## A target minimum direct gap among crystals that contain oxygen

There are 13 crystals that contain oxygen to choose from. We want one whose minimum direct gap is 6.9 eV, within 0.2 eV, and we calculate one candidate at a time with r2SCAN+rVV10 in the unnamed code. We start from values found in earlier calculations. The following table gives the formation energy for each candidate.

| candidate | structure | formation energy (eV/atom) |
|---|---|---|
| ZrAl2PbO6 | R32 | -2.8606 |
| ZnSn3O4 | Amm2 | -1.3671 |
| Cu2O | Fd-3m | -0.2069 |
| YPO4 | I4_1/amd | -3.3619 |
| InPO4 | I4_1/amd | -2.2765 |
| BaZrAl2O6 | R32 | -3.2307 |
| La2ZrPbO6 | R32 | -2.9024 |
| CaZrAl2O6 | R32 | -3.4237 |
| Cu2O | Pn-3m | -0.4867 |
| Cu2O | Cmcm | -0.3913 |
| MgSn3O4 | Amm2 | -1.6932 |
| CO2 | R-3c | -1.4010 |
| LuPO4 | I4_1/amd | -3.3237 |

A trend from earlier results guides the choice. Among crystals that contain oxygen, those whose formation energy is higher mostly have a minimum direct gap that is smaller.

1. The first candidate is MgSn3O4, which gives 2.5 eV.
2. We are below the target, so the next crystal should have a lower formation energy. YPO4 fits, with -3.3619 eV/atom, and gives 6.8 eV.

That value is near enough to the target, and we stop here with this crystal.